For Hf2AgIrSn2 (R3m), the strain along [1-100] under uniaxial stress is sought that gives a density of 11.848 g/cm³, with a tolerance of 0.008 g/cm³. All runs use LDA in VASP. The available settings are limited to -1.6, -0.8, 0, +0.8 and +1.6 %, and each run uses one of these.

First setting: 0 %. Result: 11.931 g/cm³. The current result is too high. It is known that stretching a crystal usually lowers its density, so the search moves to +1.6 %, where the value is 11.852 g/cm³. This meets the target of 11.848 g/cm³ within the tolerance, and the search stops here.